The target is an elastic constant C12 of 37.8 GPa, within 4.0 GPa, among 12 crystals that contain lead. Each candidate is calculated in turn with PET-MAD-S 1.6+D3(BJ), using UPET.

Known values of the volume per atom from earlier calculations are collected for all candidates here.

```json
[
  {"candidate": "CaPb3I8 (P-3m1)", "volume per atom (Å³)": 41.94},
  {"candidate": "Ru4Ge3Pb (R3)", "volume per atom (Å³)": 15.32},
  {"candidate": "MgPb2Br6 (P-31m)", "volume per atom (Å³)": 32.01},
  {"candidate": "ZnPbSe2 (R3m)", "volume per atom (Å³)": 28.80},
  {"candidate": "Si4GePbN8 (F-43m)", "volume per atom (Å³)": 9.43},
  {"candidate": "ZnGePbSe4 (I-4)", "volume per atom (Å³)": 29.13},
  {"candidate": "ZnSiPbSe4 (I-4)", "volume per atom (Å³)": 28.48},
  {"candidate": "Si4PbC5 (I-4m2)", "volume per atom (Å³)": 11.64},
  {"candidate": "ZnSnPbSe4 (I-4)", "volume per atom (Å³)": 30.65},
  {"candidate": "PbTiO3 (P4mm)", "volume per atom (Å³)": 12.57},
  {"candidate": "BaPbF4 (P4/nmm)", "volume per atom (Å³)": 17.32},
  {"candidate": "SiPbC2 (P3m1)", "volume per atom (Å³)": 14.07}
]
```

Within crystals that contain lead, earlier results link a larger volume per atom to a lower elastic constant C12 in most cases, which guides the choice of candidates.

A first calculation, for Si4GePbN8, yields 191.2 GPa. Since the result exceeds the target, CaPb3I8 follows, its volume per atom being larger at 41.94 Å³. The result is 8.2 GPa. With the result too low, MgPb2Br6 is chosen for its smaller volume per atom of 32.01 Å³. It returns 24.2 GPa. The value is below the target. A candidate with a smaller volume per atom, ZnGePbSe4 at 29.13 Å³, gives 42.2 GPa. Linear estimate: a volume per atom near 29.83 Å³. The closest remaining candidate is ZnSnPbSe4, at 30.65 Å³, with a result of 38.8 GPa. Here the crystal that was looked for is found, and no further candidates are needed.